## Matching a target elastic constant C13 within crystals of space group P3m1

This section identifies a crystal among 12 crystals of space group P3m1 whose elastic constant C13 equals 78 GPa within 6 GPa. Each candidate is calculated in turn with MACE-MPA-0 in MACE.

We list the mean nearest-neighbour distance of all candidates, taken from earlier calculations, in the table below.

```
candidate	mean nearest-neighbour distance (Å)
V4GeSnC4	2.02
FeCoPt	2.53
Ga8Sb3As3P2	2.50
Si5GeSnC5	1.96
Zn3HgTe2SeS	2.55
GaIn3As2N2	2.29
Mg3Hg5SeS7	2.54
NiIr2SiGe2	2.50
YAlP2	2.46
TiVCrN3	2.05
Ta4NbMoC2N4	2.21
MgZn2CdTe4	2.75
```

The choice of candidates follows a trend seen in earlier results for crystals of space group P3m1. In these, a larger mean nearest-neighbour distance usually comes with a lower elastic constant C13. Our first calculation, for Mg3Hg5SeS7, gives 34 GPa. The result lies below the target, which points to Ta4NbMoC2N4 with its smaller mean nearest-neighbour distance of 2.21 Å. It yields 199 GPa. A straight line through the last two results puts the target at a mean nearest-neighbour distance of about 2.45 Å. Of the remaining candidates, YAlP2 comes closest (2.46 Å) and gives 48 GPa. Since the result is too low, the next candidate has a smaller mean nearest-neighbour distance. GaIn3As2N2 (2.29 Å) gives 49 GPa. The search does not yield a crystal. By the guiding rule and the computed results, a suitable crystal has a mean nearest-neighbour distance above 2.21 Å and below 2.29 Å. None of the candidates left untried meets this condition. The nearest value among the results belongs to GaIn3As2N2 and amounts to 49 GPa.